HfTiO4 (P-42_1m): reaching a target band gap by varying the biaxial strain in the (001) plane

Question: at which biaxial strain in the (001) plane does the band gap of HfTiO4 (P-42_1m) reach 2.712 eV, within 0.005 eV? Calculations with MS2 in VASP 6.6.1 answer it. Runs are available only at -1.6, -0.8, 0, +0.8 and +1.6 %.

The first run is at 0 %. It gives 2.679 eV. The value is below the target. With one run the direction is not known, so the second run is at +0.8 %. Result: 2.654 eV. A linear estimate from the last two runs puts the target at about -1.06 %. The next run is at -0.8 %, the nearest setting. Result: 2.711 eV. This is within the tolerance. The search ends.

Each run from the text above is listed here in the order it was done.

```json
[
  {"strain (%)": 0, "band gap (eV)": 2.679},
  {"strain (%)": 0.8, "band gap (eV)": 2.654},
  {"strain (%)": -0.8, "band gap (eV)": 2.711}
]
```